Calculations with PBE in CP2K 2026.2, done one candidate at a time, are used to find which of 9 crystals that contain oxygen has an elastic constant C44 of 80.8 GPa within 2.0 GPa. Below, the formation energy of each candidate is given as found in earlier calculations.

| candidate | structure | formation energy (eV/atom) |
|---|---|---|
| YZnGaO4 | R3m | -2.331 |
| BaSrHf2O6 | I-42m | -3.420 |
| TiCO4 | F-43m | -1.948 |
| GaBiO3 | R32 | -1.220 |
| BPO4 | I-4 | -2.218 |
| SnSiO4 | I-4m2 | -1.783 |
| SrCaO2 | P-6m2 | -2.695 |
| LiAg3O2 | R-3m | -0.512 |
| Ba2ZrSnO6 | P4/mmm | -2.687 |

In earlier results for crystals that contain oxygen, crystals whose formation energy is higher mostly had a lower elastic constant C44. The search follows this rule within the family.

For Ba2ZrSnO6, the first candidate, the calculation gives 89.9 GPa.

Too high a value calls for a higher formation energy. The candidate BPO4, with -2.218 eV/atom, is calculated next and gives 63.4 GPa.

The value is below the target. A candidate with a lower formation energy, YZnGaO4 at -2.331 eV/atom, gives 64.3 GPa.

For a target of 80.8 GPa, the results and the search rule narrow the formation energy to the range from -2.687 eV/atom to -2.331 eV/atom. No remaining candidate lies in that range. The nearest value found belongs to Ba2ZrSnO6: 89.9 GPa.